Search among crystals of three elements for a target band gap

Our aim was to identify, among 12 crystals of three elements, a crystal with a band gap of 3.39 eV to within 0.10 eV. Each candidate's band gap was calculated in turn with PBE+D3(BJ) in VASP. Structural relaxation had already been carried out with PBEsol before these values were calculated.

Below, each candidate appears with its mean atomic mass, which was available from the outset.

```
candidate,mean atomic mass (u)
CdGeN2 (P3m1),53
Cd2PI (R3m),96
In2BiP (R3m),117
LuGaO3 (R3),59
Al3Sb2P (Imm2),59
AlInO3 (P6_3/mmc),38
In4AsP3 (Cm),78
BiSbO4 (P2_1/c),66
Na5BrCl4 (R-3m),34
Al4SnO8 (C2/m),27
Mg2Zn3Te5 (R3m),88
CsAg3Cl4 (Pm-3m),75
```

Since earlier work on crystals of three elements found that a higher mean atomic mass usually accompanies a smaller band gap, the candidates were chosen with this in mind.

Our starting point was Na5BrCl4, for which the calculation gave 4.29 eV.

The result was too high. We therefore chose a candidate with a higher mean atomic mass, LuGaO3 with 59 u, and obtained 3.35 eV.

This is the crystal that was sought, so the search ended here after two runs.